The biaxial strain in the (0001) plane at which ReMoSn2S8 (P3m1) attains a prescribed mean nearest-neighbour distance

Calculations with PBE+D3(BJ), carried out in VASP, are used to find the biaxial strain in the (0001) plane at which ReMoSn2S8 (P3m1) has a mean nearest-neighbour distance of 2.5043 Å, to within 0.0030 Å. At settings other than -1.5, 0, +1.5 and +3 %, no runs could be done.

A first run is made at -1.5 %. It gives 2.4823 Å.

The current result is too low, and stretching a crystal usually moves its atoms apart. This fixes the side on which the next setting is chosen. At 0 % the calculation gives 2.4968 Å.

The last step went in the right direction but not far enough. The next run is at +3 %, further along, and gives 2.5296 Å.

Since the results at 0 % and +3 % bracket the target, a run is made at +1.5 %, which lies between them. It yields 2.5130 Å.

Of the two neighbouring settings 0 % and +1.5 %, whose results bracket the target of 2.5043 Å, neither lies within the tolerance. The best available value is 2.4968 Å, obtained at 0 %. A linear interpolation places the target at about +0.7 %.

All runs of this section are collected in the following table in chronological order.

| strain (%) | mean nearest-neighbour distance (Å) |
|---|---|
| -1.5 | 2.4823 |
| 0 | 2.4968 |
| 3 | 2.5296 |
| 1.5 | 2.5130 |